Using r2SCAN in GPAW 26.7.0, we determine at which biaxial strain in the (0001) plane the minimum direct gap of AlB2PN2 (P3m1) comes to 1.708 eV, within 0.008 eV. The data set covers the settings -0.75, 0, +0.75 and +1.5 % and no others.

The search starts at 0 %, and the value there is 1.669 eV.
The value falls short of the target, but from one run the direction cannot be known. A second run at +1.5 % gives 1.550 eV.
A straight line through the last two runs reaches the target at about −0.49 %. The nearest available setting is −0.75 %, which gives 1.705 eV.
The value of 1.705 eV at −0.75 % meets the target of 1.708 eV, so the search is complete after three runs.